For Ni3Pt (Cu3Au type), the in-plane stress depends on the biaxial strain in the (110) plane. Using PBEsol in the unnamed plane-wave code, we search for the biaxial strain in the (110) plane that gives 6.28 GPa, within 0.80 GPa. Consider only -2, -1, +1 and +2 %, since runs at any other setting are not possible here.

The first run, at -1 %, gives -4.49 GPa. With the value too low, the next setting is chosen on the side indicated by the fact that more stretching needs more tensile stress. This is +2 %, and the result is 8.40 GPa. The target lies between the results at -1 % and +2 %. The next run is therefore at +1 %, between them. It gives 4.32 GPa. No available setting meets the tolerance. The target 6.28 GPa falls between the results for +1 % and +2 %, which are adjacent settings. The closest result is 4.32 GPa, at +1 %. A straight line between the two results gives about +1.5 % for the target.